Goal: find which of 10 films that contain tungsten has a density of states near the Fermi level of 0.446 states/eV per atom, within 0.010 states/eV per atom. Candidates are calculated one at a time with LDA in VASP.

Earlier calculations have already provided the mean nearest-neighbour distance of every candidate:

| candidate | crystal structure | film | mean nearest-neighbour distance (Å) |
|---|---|---|---|
| W4SbP3(100) | – | 11 Å, Sb at the surface | 2.49 |
| WP(100) | Pnma | 5.7 Å | 2.42 |
| VWMo(001) | – | 13 Å, Mo at the surface | 2.54 |
| NbWMo(010) | Fmm2 | 4.5 Å | 2.58 |
| WMoN2(100) | Pnnm | 4.9 Å | 2.07 |
| Ta3W2N5(11-20) | – | 7 Å, W at the surface | 2.11 |
| WMoGe2(10-10) | – | 8 Å, Ge at the surface | 2.49 |
| AlCoW(0001) | P3_112 | 10.7 Å | 2.48 |
| WN(11-20) | WC type | 5.7 Å | 2.08 |
| TaWN2(11-20) | P3m1 | 4.5 Å | 1.98 |

Earlier results show that for films that contain tungsten the mean nearest-neighbour distance and the density of states near the Fermi level mostly rise together: a larger mean nearest-neighbour distance, a higher density of states near the Fermi level. The choice follows this rule. The first candidate is WP(100), with a density of states near the Fermi level of 0.549 states/eV per atom. The result is above the target, so the next candidate has a smaller mean nearest-neighbour distance. Ta3W2N5(11-20), at 2.11 Å, gives 0.477 states/eV per atom. The last two results, joined by a straight line, point to a mean nearest-neighbour distance near 1.98 Å. Among those left, TaWN2(11-20) at 1.98 Å is closest, and it gives 0.362 states/eV per atom. A straight line through the last two results puts the target at a mean nearest-neighbour distance of about 2.07 Å. Of the remaining candidates, WMoN2(100) comes nearest (2.07 Å) and gives 0.452 states/eV per atom. This is the crystal that was looked for, and the search ends.